Finding the share of Si replaced by C that gives Si (diamond) a target longitudinal speed of sound

Using VASP 6.6.1 at the PBEsol level, we searched for the share of Si replaced by C giving Si (diamond) a longitudinal speed of sound of 15.191 km/s, within 0.500 km/s. We can carry out calculations at 0, 12.5, 62.5, 87.5 and 100 %, and at no other settings.

At 100 % the result is 18.031 km/s.
Starting from an extreme setting gave a value above the target. That leaves only the settings on one side, and 62.5 % comes next, at 12.850 km/s.
Drawing a straight line through the last two results suggests about 79 %. The nearest setting we can use is 87.5 %, giving 15.352 km/s.
That is within the tolerance of the target, so the search stops here.

For reference, the table below gives every run in the order it was made.

```json
[
  {"share replaced (%)": 100, "longitudinal speed of sound (km/s)": 18.031},
  {"share replaced (%)": 62.5, "longitudinal speed of sound (km/s)": 12.850},
  {"share replaced (%)": 87.5, "longitudinal speed of sound (km/s)": 15.352}
]
```